Which of 11 point defects in crystals that contain zinc has a substitution energy of -1.28 eV, within 0.20 eV? We calculate the substitution energy for one candidate at a time with MACE-MPA-0 in MACE.

Each candidate's change in volume per atom, taken from earlier calculations:

| candidate | crystal structure | defect | change in volume (%) |
|---|---|---|---|
| MnZn2Te3 | Imm2 | I-doped, cell of 36 atoms | 0.662 |
| Mg4ZnO5 | R-3m | Al-doped, cell of 40 atoms | 0.146 |
| MgZnSeS | Pmm2 | I-doped, cell of 32 atoms | 1.062 |
| Zn2AlCuSe4 | I-42m | Pb-doped, cell of 32 atoms | 3.799 |
| MgZn5O6 | P3m1 | Ag-doped, cell of 36 atoms | 1.541 |
| Zn3CdO4 | P3m1 | Cu-doped, cell of 32 atoms | -0.182 |
| TiZnGa2 | P4/mmm | Ag-doped, cell of 32 atoms | 0.897 |
| Li3Zn | Fm-3m | As-doped, cell of 32 atoms | -2.091 |
| ZnCdTe2 | R3m | Sb-doped, cell of 28 atoms | 1.466 |
| Zn2SeS | P-4m2 | P-doped, −0.8% biaxial strain in the (001) plane, cell of 32 atoms | -0.313 |
| ZnSb2O4 | P4_2/mbc | Al-doped, cell of 28 atoms | -1.243 |

In point defects in crystals that contain zinc, a larger change in volume per atom tends to come with a higher substitution energy. Earlier results show this, and it steers the next pick. The first candidate is Ag-doped MgZn5O6. Its substitution energy comes out as 3.24 eV. That is too high. So we take a crystal with a smaller change in volume per atom: As-doped Li3Zn, at -2.091 %. It gives -1.90 eV. The last two results, joined by a straight line, point to a change in volume per atom of about -1.653 %. Nearest among the remaining crystals is Al-doped ZnSb2O4, with -1.243 %. Its result is -3.57 eV. The result for Al-doped ZnSb2O4 moved away from the target, against the rule of thumb. So change in volume per atom is not all that counts. The search goes on. Since the value is too low, the next candidate has a larger change in volume per atom. That is Al-doped Mg4ZnO5, with 0.146 %. Its result is -1.26 eV. This is the crystal we looked for.